Among 8 crystals that contain boron, we want one whose estimated Vickers hardness comes to 24.0 GPa, within 0.6 GPa. The calculations use PBEsol in VASP 6.6.1, one candidate at a time.

Before we start, it helps to look at the formation energy of each candidate. These values come from earlier calculations:

\begin{tabular}{lrr}
\hline
candidate & structure & formation energy (eV/atom) \\
\hline
AlB2Sb2As & P3m1 & 0.17 \\
GaB3Sb4 & Amm2 & 0.39 \\
B3P2N & Imm2 & -0.43 \\
GaInBN3 & Imm2 & -0.25 \\
InB3N4 & P-43m & -0.35 \\
B3AsPN & P3m1 & -0.08 \\
Al2GaBSb4 & Pmm2 & 0.13 \\
Al2GaB3N6 & P31m & -0.91 \\
\hline
\end{tabular}

Here is a helpful pattern from earlier results: among crystals that contain boron, the estimated Vickers hardness mostly falls as the formation energy rises. So we let the formation energy guide our choice.

We begin with GaInBN3, and the result is 15.3 GPa.

To bring the value up, we go to a crystal with a lower formation energy: B3P2N, at -0.43 eV/atom. This gives 28.7 GPa.

A straight line through the last two results puts the target at a formation energy of about -0.37 eV/atom. Of the crystals left, InB3N4 comes nearest, with -0.35 eV/atom, and it gives 22.8 GPa.

This search ends without finding the crystal we wanted. According to the results so far and the rule we used to choose candidates, its formation energy should lie between -0.43 eV/atom and -0.35 eV/atom. None of the untried candidates has a formation energy in that range. Over all three runs, the closest result was the one for InB3N4, at 22.8 GPa.